Target: a volume per atom of 21.02 Å³ within 0.07 Å³ for CaS (rock salt). Variable: pressure. Calculations: PET-OMAD-S, UPET. Runs can be made only at 0, 1, 2, 3 and 4 GPa.

First result, at 0 GPa, is 22.34 Å³.

It is known that pressure lowers the volume per atom. With the value too high, the search moves to 2 GPa, which gives 21.64 Å³.

Estimate (straight line, last two runs): 3.8 GPa. Available setting closest to it: 4 GPa, with 21.03 Å³.

The target is 21.02 Å³, and this result is within the tolerance. Total: three runs.